The question here is at which biaxial strain in the (11-20) plane the minimum direct gap of Sc2GaInO6 (R3) reaches 5.490 eV, within 0.010 eV. We answer it with HSE06+D3(BJ)-ATM calculations in the unnamed plane-wave code. The structures used here were relaxed beforehand with PBEsol. You can choose from -2, -1, 0, +1 and +2 %. Other settings cannot be run.

Running at 0 % first, we obtain 5.583 eV. That is too high, and one run does not tell us which way to go, so we try -2 % next. It gives 5.614 eV. The last step went the wrong way, so we turn around and try +1 %, on the other side. It gives 5.490 eV. The result falls within the tolerance, which completes the search.